A search among crystals of space group P-3m1 for a prescribed transverse speed of sound

The target is a transverse speed of sound of 4.8 km/s, within 0.1 km/s, among 8 crystals of space group P-3m1. The transverse speed of sound is obtained for one candidate at a time from PBEsol calculations in the unnamed plane-wave code. The following table lists the mean nearest-neighbour distance of the candidates, taken from earlier calculations.

```
candidate,mean nearest-neighbour distance (Å)
IrRu,2.6487
Sc2HfN3,2.2234
Ti3CN2,2.1084
Ti3Al2Mo,2.6732
PdRu,2.6256
Hf3CN2,2.2537
Zr3CN2,2.2830
Sc2ZrN3,2.2406
```

For crystals of space group P-3m1, earlier results indicate that the transverse speed of sound is mostly lower where the mean nearest-neighbour distance is larger. The choice of the next candidate follows this.

The search begins with Sc2ZrN3, which gives 5.7 km/s.

With the value too high, Zr3CN2 is chosen next for its larger mean nearest-neighbour distance of 2.2830 Å. Its result is 4.9 km/s.

This crystal is therefore the one sought, and the search ends.